We now seek, among 12 crystals that contain carbon, a crystal with a transverse speed of sound of 6.20 km/s, allowing 0.09 km/s. The transverse speed of sound is obtained with PBEsol in VASP for one candidate after another. We begin from the volume per atom of the candidates, available from earlier calculations and listed below.

| candidate | volume per atom (Å³) |
|---|---|
| ZrTa2C3 (Immm) | 11.47 |
| Al2CO (P-4m2) | 11.13 |
| TaNbC (P3m1) | 13.72 |
| Si4PbC5 (I-4) | 11.54 |
| Al2CO (R3m) | 11.39 |
| Zr2TiC3 (I4/mmm) | 11.90 |
| TaWC (P3m1) | 12.95 |
| Ta2NbVC2 (P3m1) | 12.97 |
| Ti2VC3 (Immm) | 9.48 |
| Hf2NbCN2 (I4mm) | 11.33 |
| AlInCO (P6_3mc) | 12.30 |
| GaW3C (Pm-3m) | 13.97 |

Among crystals that contain carbon, a larger volume per atom has mostly gone together with a lower transverse speed of sound in earlier results, and the search makes use of this.

First we calculate Hf2NbCN2, which gives 3.88 km/s. This is too low, so the next candidate should have a smaller volume per atom: Ti2VC3, with a volume per atom of 9.48 Å³. It gives 6.26 km/s. The result meets the target of 6.20 km/s within the tolerance, and this crystal is the one sought.